Runs with PBE in the unnamed plane-wave code were made to find the strain along [100] under uniaxial stress at which AlIn5As6 (Cm) had a density of 5.19 g/cm³, within 0.01 g/cm³. Calculations could be carried out only at -3, -1.5, 0, +1.5 and +3 %.

The search began at -1.5 %, which gave 5.14 g/cm³. The current value was too low, and stretching a crystal usually lowers its density. Accordingly, -3 % was chosen as the next setting. Its run gave 5.18 g/cm³. The result lay close enough to the target of 5.19 g/cm³, so the search stopped here.